### A screen of crystals of space group P3m1 by bulk modulus

Among 13 crystals of space group P3m1, the question is which has a bulk modulus of 128.39 GPa, within 8.00 GPa. To answer it, candidates are calculated in turn with MACE-MPA-0 in MACE. Previous calculations provide the volume per atom of each candidate. They are listed in the table below.

```
candidate    volume per atom (Å³)
CaZn5CdNi5                   15.0
Zn6TeSe4S                    24.1
Ge5Pb                        26.1
Al2Ni2Cu                     13.6
CuPdSn2                      20.1
Co3Ru2Mo                     12.9
Mg2Cd4Se3S3                  27.2
Zn2HgSeS2                    23.4
Mn2TeSe                      29.6
TaNbN                        13.4
Si11Sn                       21.6
MnZnO2                       13.2
Si3Sn13                      32.5
```

To choose among the candidates, we use what earlier results for crystals of space group P3m1 show: a larger volume per atom mostly comes with a lower bulk modulus. The search starts with Ge5Pb, which gives 56.19 GPa. The value is too low. A smaller volume per atom should help, so CuPdSn2 (20.1 Å³) is next. Its result is 81.28 GPa. The result falls short, and the next choice is CaZn5CdNi5, whose volume per atom of 15.0 Å³ is smaller. It yields 87.82 GPa. Because this is too low, we try Co3Ru2Mo, which has a smaller volume per atom (12.9 Å³), and obtain 235.21 GPa. The last two points, on a straight line, reach the target at a volume per atom near 14.4 Å³. The nearest candidate still untried is Al2Ni2Cu (13.6 Å³), which gives 123.53 GPa. The search ends with this crystal, after five runs.